# A wanted effective electron mass among crystals that contain boron

Target: an effective electron mass of 0.484 mₑ, tolerance 0.010 mₑ, among 9 crystals that contain boron. The calculations use r2SCAN in the unnamed plane-wave code and treat one candidate at a time.

Earlier calculations supply the band gaps listed here for all candidates.

\begin{tabular}{lrr}
\hline
candidate & structure & band gap (eV) \\
\hline
AlB3P4 & P-43m & 1.19 \\
Al2GaB2As5 & Imm2 & 0.67 \\
Al2BN3 & P6\_3mc & 4.95 \\
LiAgB2O4 & I-4 & 3.19 \\
AlGa4BN6 & P3m1 & 2.89 \\
Al2GaB3As6 & P3m1 & 0.42 \\
B7Sb2As2P3 & R3m & 0.37 \\
B6PN5 & P31m & 4.04 \\
AlIn4BN6 & P3m1 & 0.38 \\
\hline
\end{tabular}

In crystals that contain boron, a larger band gap usually comes with a larger effective electron mass, according to earlier results. The search relies on this.

The candidate AlB3P4 goes first and gives 0.327 mₑ. The value is too low. Next comes AlGa4BN6, with a larger band gap of 2.89 eV, and it gives 0.267 mₑ. Contrary to the guide, the result for AlGa4BN6 drifts from the target. The band gap is only part of the picture. Since the value is too low, we choose Al2BN3, whose band gap is larger at 4.95 eV. Its result is 0.489 mₑ. This is the crystal sought. The search takes three runs in all.